## Locating the share of S replaced by As at which InS (Pnnm) attains a prescribed lattice parameter c

For InS (Pnnm), the aim is to find the share of S replaced by As at which the lattice parameter c comes to 4.024 Å within 0.003 Å. Calculations with PET-OMat-S, carried out in UPET 0.3.1, settle the matter. The search is confined to the settings 0, 6.25, 12.5 and 25 %, since these are the only ones at which a run can be made.

Starting at 0 %, one obtains 4.001 Å.

The search began at an end of the available settings, where the result proved too low. With every remaining option on the opposite side, the natural next step was 12.5 %, and it produced 4.048 Å.

Taking the last two results as lying on a straight line gives an estimate of about 6.1 % for the target. The closest setting available is 6.25 %, where the calculation gives 4.024 Å.

With this value inside the tolerance, the search comes to an end.

The runs described above are collected in the following table in the order in which they were carried out.

\begin{tabular}{lr}
\hline
share replaced (\%) & c (Å) \\
\hline
0 & 4.001 \\
12.5 & 4.048 \\
6.25 & 4.024 \\
\hline
\end{tabular}